**Reaching a set mean nearest-neighbour distance in MgZnCdO3 (Cm) by varying the biaxial strain in the (001) plane**

Which biaxial strain in the (001) plane puts the mean nearest-neighbour distance of MgZnCdO3 (Cm) at 2.0167 Å, within 0.0020 Å? Calculations with SevenNet-l3i5 in SevenNet 0.13.0 settle it. Runs are only available at -3, -1.5, 0, +1.5 and +3 %.

The first run, at 0 %, gives 2.0326 Å. The value is too high, and since stretching a crystal usually moves its atoms apart, the next run uses -3 %. It gives 2.0176 Å. That meets the target of 2.0167 Å within the tolerance, so no further runs are needed.